### Searching films that contain antimony for a target work function

Which of 13 films that contain antimony has a work function of 4.683 eV, within 0.030 eV? The work function is calculated with PBE in VASP for one candidate at a time.

Earlier calculations give the mean nearest-neighbour distance of each candidate, listed in the following table.

| candidate | crystal structure | film | mean nearest-neighbour distance (Å) |
|---|---|---|---|
| CrSb(11-20) | NiAs type | 6.0 Å | 2.69 |
| LaCuSb2(100) | P4/nmm | 6.6 Å | 2.85 |
| PtSb2(001) | Pa-3 | 9.8 Å | 2.65 |
| BaCaSb4(010) | – | 9 Å, Ba at the surface | 3.05 |
| LaPd2Sb2(100) | P4/nmm | 7.1 Å | 2.78 |
| InSb2P3(11-20) | P-6m2 | 9.3 Å | 2.51 |
| TaCoSb(110) | half-Heusler | 10.5 Å | 2.51 |
| FeSb2(010) | Pnnm | 9.8 Å | 2.56 |
| Mn2BiSb(11-20) | P-6m2 | 8.4 Å | 2.75 |
| NiSb(10-10) | NiAs type | 10.3 Å | 2.56 |
| RuSb2(100) | Pnnm | 12.0 Å | 2.60 |
| ScSb(001) | rock salt | 14.7 Å | 2.90 |
| Cu4PbSb(001) | – | 12 Å, Pb at the surface | 2.62 |

Among films that contain antimony, a larger mean nearest-neighbour distance mostly goes with a smaller value of work function, according to earlier results. The search makes use of this. Starting with RuSb2(100), the work function is found to be 4.534 eV. The result lies below the target. The search therefore moves to FeSb2(010), whose mean nearest-neighbour distance is smaller at 2.56 Å, and obtains 4.670 eV. This crystal matches the target 4.683 eV, so the search stops here after two runs.